## Searching crystals that contain titanium for a target bulk modulus

We want to find, among 12 crystals that contain titanium, one with a bulk modulus of 207.56 GPa give or take 4.00 GPa. Each candidate is calculated in turn using UPET with PET-OMat-S. Earlier calculations give the volume per atom of all candidates, collected in the following table.

| candidate | structure | volume per atom (Å³) |
|---|---|---|
| Ti2VFe3 | P-3m1 | 12.5 |
| Ti6ZnNi | Pm-3 | 15.6 |
| HfTiN | Pm | 14.0 |
| Ti4SiGe | P-6m2 | 15.5 |
| TiAlIrRu | P4mm | 14.2 |
| Ti2CuRu | P4/mmm | 14.6 |
| TiMoN | C2 | 12.3 |
| HfTi2VO8 | P-1 | 11.1 |
| Ti2TaNbCo12 | I4/mmm | 11.7 |
| CaTiCo10 | P6/mmm | 13.1 |
| Ti4ZnAu | C2/m | 16.8 |
| MgTi2CoO6 | R3 | 10.6 |

Among crystals that contain titanium, a larger volume per atom has mostly gone with a lower bulk modulus in earlier results, and the search uses this to choose candidates. We start with TiMoN, which gives 195.56 GPa. That is too low, so we move to a crystal with a smaller volume per atom: HfTi2VO8, at 11.1 Å³. It gives 207.04 GPa. This crystal meets the target within the tolerance. The search took two runs in total.